**Finding the pressure for a target density in TaNb4Ru5 (P2/m)**

At which pressure does the density of TaNb4Ru5 (P2/m) reach 11.288 g/cm³, within 0.020 g/cm³? We answer this with r2SCAN calculations in VASP 6.6.1. Runs are only possible at the settings 0, 2.5, 5 and 7.5 GPa.

We start at 0 GPa and obtain 11.115 g/cm³. The value so far is too low. Since pressure raises the density, the next setting is 5 GPa, which gives 11.331 g/cm³. The target lies between the results at 0 GPa and 5 GPa, so the next run is at 2.5 GPa. It gives 11.225 g/cm³. The closest result is 11.331 g/cm³ for 5 GPa, which is still outside the tolerance. Its neighbour setting gives a result on the other side of 11.288 g/cm³, so the target lies between 2.5 GPa and 5 GPa. A straight line through both results crosses the target at about 4.0 GPa.